Our goal is a volume per atom of 28.0 Å³, within 0.8 Å³, among 15 crystals of space group Cm. We run r2SCAN in VASP on one candidate at a time. For every candidate, the mean atomic mass is known beforehand and listed here.

| candidate | mean atomic mass (u) |
|---|---|
| Al2Ga3InN6 | 38.50 |
| TaNb5P6 | 69.28 |
| Na4SeS5 | 33.12 |
| Hg2SeS | 128.05 |
| YSc2In3N6 | 50.61 |
| SnGeSiC | 57.86 |
| ZnHgS2 | 82.52 |
| Si6GeSn2C3 | 42.88 |
| SiGe3Sn4 | 90.10 |
| Al2GaIn2Sb5 | 96.21 |
| TiTa5N3 | 110.52 |
| Si7Sn2C | 44.60 |
| Bi3SbTe5Se | 146.57 |
| TaNb3AsP3 | 78.44 |
| MgZnHg6Se2S6 | 102.72 |

Within crystals of space group Cm, earlier results link the two properties. Crystals with a higher mean atomic mass mostly have a larger volume per atom, and we pick the next candidate with this in mind.

1. For YSc2In3N6, the first crystal we try, the result is 12.6 Å³.
2. To bring the result up, we choose Hg2SeS, whose mean atomic mass of 128.05 u is higher. Its result is 27.9 Å³.

With this result, the crystal we were after has been found.